We look for the biaxial strain in the plane normal to [001] that brings the shortest interatomic distance of GaCuSe2 (chalcopyrite) to 2.402 Å, allowing a deviation of 0.003 Å. The runs are PBE calculations carried out in the unnamed plane-wave code. Here the available settings are -3.39, -0.38, 0, +2.75 and +3.15 %, and results exist for no others.

The search opens with a run at -0.38 %, which gives 2.427 Å.

We know that stretching a crystal usually moves its atoms apart. With the value so far too high, this tells us to continue with -3.39 %, and that run yields 2.402 Å.

The result agrees with 2.402 Å to within the tolerance, and no further runs are needed.